This record asks which of 12 crystals that contain lithium has a maximum zone-centre phonon frequency without LO shift of 256.9 cm⁻¹, to within 20.0 cm⁻¹. The maximum zone-centre phonon frequency without LO shift is calculated for one candidate at a time with CHGNet 0.3.0 in the chgnet package. The table below lists the volume per atom of each candidate, taken from earlier calculations.

| candidate | volume per atom (Å³) |
|---|---|
| LiPt2 (cubic Laves) | 17.235 |
| LiI (wurtzite) | 33.814 |
| LiAl3 (Cu3Au type) | 16.317 |
| Li2HfWO6 (C2) | 12.757 |
| Li2NbVO6 (R3) | 10.460 |
| Li2TiMoO6 (P4/mmm) | 11.673 |
| Li2TiWO6 (Pmm2) | 12.114 |
| LiCl (wurtzite) | 21.569 |
| Li2TiCoO4 (C2/m) | 9.364 |
| Li2TiTeO6 (Pmm2) | 12.000 |
| Li2ZnCdP2 (P-4m2) | 17.450 |
| Li3P (P6_3/mmc) | 14.877 |

Earlier work on crystals that contain lithium suggests that their volumes per atom and maximum zone-centre phonon frequencies without LO shift mostly move in opposite directions, a larger volume per atom going with a lower maximum zone-centre phonon frequency without LO shift. That guided the selection here. A first calculation for Li2TiTeO6 returns 755.7 cm⁻¹. Too high. Moving to a larger volume per atom, the search takes LiCl, at 21.569 Å³, which returns 290.2 cm⁻¹. To bring the value down, a candidate with a larger volume per atom is needed. LiI, whose volume per atom is 33.814 Å³, gives 253.5 cm⁻¹. This crystal meets the target within the tolerance, and the search finished after three runs.